Which of these 8 crystals of space group C222_1 has a longitudinal speed of sound of 5.87 km/s, to within 0.10 km/s? To find out, we calculate the longitudinal speed of sound for one candidate at a time, using PET-OMAD-S in UPET 0.3.1.

Here are the candidates together with their volumes per atom, taken from earlier calculations.

```json
[
  {"candidate": "Si3GeC2", "volume per atom (Å³)": 13.233},
  {"candidate": "AlGa2In2N5", "volume per atom (Å³)": 12.721},
  {"candidate": "TiTaSiC3", "volume per atom (Å³)": 12.409},
  {"candidate": "Ga2CuPSeS", "volume per atom (Å³)": 19.891},
  {"candidate": "Si4GeC", "volume per atom (Å³)": 16.281},
  {"candidate": "AlGa2In2Sb5", "volume per atom (Å³)": 30.986},
  {"candidate": "AlGa2AsPN", "volume per atom (Å³)": 17.066},
  {"candidate": "MgZnCdS3", "volume per atom (Å³)": 22.043}
]
```

Earlier results for crystals of space group C222_1 show that those with a larger volume per atom mostly have a lower longitudinal speed of sound. We can use this to guide our choice among the candidates.

The first candidate is MgZnCdS3. Its longitudinal speed of sound comes out as 4.92 km/s.

Since the value is too low, a crystal with a smaller volume per atom is chosen next. This is AlGa2AsPN, with 17.066 Å³, and it gives 6.15 km/s.

A straight line through the last two results puts the target at a volume per atom of about 18.199 Å³. Of the candidates left, Ga2CuPSeS comes nearest, with 19.891 Å³, and it gives 5.06 km/s.

The search has now run its course without finding the crystal it was looking for. Based on the results and the rule we followed, the volume per atom of that crystal should lie between 17.066 Å³ and 19.891 Å³. The remaining candidates all lie outside this range. For reference, the closest result was that of AlGa2AsPN, at 6.15 km/s.